We are looking among 8 sheets that contain tellurium for one with an interlayer binding energy of 0.236 J/m², give or take 0.007 J/m². Each candidate is calculated separately with rVV10 in the unnamed code. We already have the layer spacing for all candidates from earlier calculations. Here they are.

```
candidate,form,layer spacing (Å)
GaGeSbTe4,"parallel, Te over Te",14.76
As2Te2S,"parallel, Te over Te",10.41
BiSbTeSe2,"parallel, Se over Te",9.83
GePbTeSe2,"parallel, Se over Pb",10.21
SnSb2Te4,"parallel, Te over Sb",14.38
SnBiSbTe4,"turned 180°, Te over Te",15.18
WTeSe,"turned 180°, Se over Te",7.40
GeBi2Te3Se,"parallel, Se over Te",15.04
```

Among sheets that contain tellurium, a larger layer spacing has mostly gone with a lower interlayer binding energy in earlier results. That guides which candidate we try.

The first calculation, for As2Te2S, gives an interlayer binding energy of 0.295 J/m².

Too high. We move to a larger layer spacing and take SnSb2Te4, with 14.38 Å, which gives 0.378 J/m².

SnSb2Te4 went the wrong way despite its layer spacing. So layer spacing alone does not decide it, and the search goes on. Since that is too high, we choose SnBiSbTe4, with a larger layer spacing of 15.18 Å, and obtain 0.236 J/m².

That is close enough to 0.236 J/m². This crystal is the answer, and the search took three runs.